We want to find, among 11 crystals that contain phosphorus, one with a density of 6.116 g/cm³, give or take 0.100 g/cm³. I calculate the density with r2SCAN in VASP for one candidate after the other. For every candidate the mean atomic mass is already available, as shown in the following table.

```
candidate        structure  mean atomic mass (u)
InP            zinc blende                    73
Al2GaIn2P5             R3m                    51
LiPF6                  R-3                    19
Al4SbAsP2               Pm                    46
Ti2P                 P-62m                    42
Ta2Nb4AsP5              Cm                    80
AlIn2SbP2             Imm2                    73
Ga4In2SbAs3P2           P1                    76
ZnSnAsP               Pmm2                    72
Nb2Cd3Sb2P2           Cmm2                    92
HfP2S6                Fdd2                    48
```

For crystals that contain phosphorus, earlier results suggest that the mean atomic mass and the density mostly rise together: a higher mean atomic mass tends to mean a higher density. I chose the candidates with this in mind.

First came Al2GaIn2P5. Its density came out at 3.761 g/cm³. Too low, so the search moved to a higher mean atomic mass. The next candidate, Ga4In2SbAs3P2 with 76 u, gave 5.158 g/cm³. Since the result is below the target, I moved to a higher mean atomic mass and took Nb2Cd3Sb2P2 (92 u), which gave 6.085 g/cm³. Since that is close enough to 6.116 g/cm³, this crystal is the one the search was meant to find, and the search ends after three runs.